Runs with PBEsol in Quantum ESPRESSO 7.5 were used to locate the pressure at which the minimum direct gap of Mg5ZnO6 (Cmmm) equals 4.0 eV to within 0.1 eV. Calculations can only be done at 0, 4, 8 and 12 GPa.

Starting at 12 GPa, the result is 4.4 eV. The first result, taken at the outermost setting, exceeded the target. The search can only move one way from there, so 4 GPa followed, giving 4.0 eV. That result is within the tolerance of the target, which ends the search.